## Screening crystals of space group I4/mmm for volume per atom

Among 9 crystals of space group I4/mmm, one with a volume per atom of 13.91 Å³, to within 0.30 Å³, is sought. Each candidate is calculated in turn with optB88-vdW in VASP. Known values of the mean atomic mass for all candidates are given below.

```
candidate  mean atomic mass (u)
V7Co                         52
Cr2Al                        44
YRu2Si2                      69
MoSi2                        51
V7Cu                         53
Ti2Ag                        68
Ba2SnO4                      65
Hf2Ag                       155
Zr2Ag                        97
```

Among crystals of space group I4/mmm, a higher mean atomic mass has mostly gone with a larger volume per atom in earlier results. The search uses this to pick the next candidate. The search starts with Cr2Al, which gives 12.47 Å³. Too low, so the search moves to a higher mean atomic mass. Ba2SnO4, with 65 u, gives 16.67 Å³. The last two results, joined by a straight line, point to a mean atomic mass of about 51 u. MoSi2, at 51 u, is the closest left and gives 13.77 Å³. This crystal meets the target of 13.91 Å³, so the search stops here.